This search goes through 9 crystals that contain potassium looking for a band gap of 4.709 eV within 0.200 eV. The band gap of each candidate comes from a separate WC calculation in GPAW. The table below lists the mean atomic mass of each candidate, which is already known.

| candidate | structure | mean atomic mass (u) |
|---|---|---|
| K2TaNbO6 | Imm2 | 45 |
| K3NaTeSeO6 | P3 | 37 |
| KPH2SO3 | Cm | 19 |
| K2TiCl6 | Fm-3m | 38 |
| KTaO3 | cubic perovskite | 54 |
| K2PtSi2 | P-3m1 | 66 |
| K2Hg2BiSb | P-6m2 | 135 |
| K2MoCl6 | Fm-3m | 43 |
| KLuS2 | R-3m | 70 |

For crystals that contain potassium, earlier calculations suggest that as mean atomic mass rises, band gap tends to fall. The choice of the next candidate follows this trend. We start with K2PtSi2, which gives 0.000 eV. That is too low, so we move to a crystal with a lower mean atomic mass: KPH2SO3, at 19 u. It gives 4.612 eV. Since the value is within the tolerance, this is the crystal the search was meant to find.